Screening of crystals of space group Imma by maximum zone-centre phonon frequency without LO shift

Which of 11 crystals of space group Imma has a maximum zone-centre phonon frequency without LO shift of 330.54 cm⁻¹, within 20.00 cm⁻¹? The maximum zone-centre phonon frequency without LO shift is calculated with PET-OMat-S in UPET, one candidate at a time. The table below lists the mean nearest-neighbour distance of each candidate from earlier calculations.

| candidate | mean nearest-neighbour distance (Å) |
|---|---|
| GdFePt | 2.7575 |
| ZnSiH6 | 1.6195 |
| PdWS4 | 2.4122 |
| LiAuIr | 2.6896 |
| LiCo2O4 | 1.8803 |
| TiVW | 2.7106 |
| TaCoCu | 2.5278 |
| TiSnS4 | 2.4823 |
| Si2Ge | 2.3852 |
| Zr2SiN4 | 2.0051 |
| SrTiMnSe4 | 2.6090 |

For crystals of space group Imma, earlier results indicate that the maximum zone-centre phonon frequency without LO shift is mostly lower where the mean nearest-neighbour distance is larger. The choice of candidates follows this.

For the first candidate, GdFePt, the maximum zone-centre phonon frequency without LO shift comes out as 228.16 cm⁻¹. This lies below the target. With its smaller mean nearest-neighbour distance of 2.6896 Å, LiAuIr is calculated next and gives 268.79 cm⁻¹. The result falls short of the target. The next candidate therefore has a smaller mean nearest-neighbour distance: SrTiMnSe4 (2.6090 Å), which gives 233.18 cm⁻¹. SrTiMnSe4 does not follow the expected trend: its result moved away from the target. Other factors besides the mean nearest-neighbour distance matter, and further candidates are calculated. Being below the target, this calls for a smaller mean nearest-neighbour distance. TiSnS4, at 2.4823 Å, gives 336.32 cm⁻¹. With a result inside the tolerance, this is the crystal sought, found after four runs.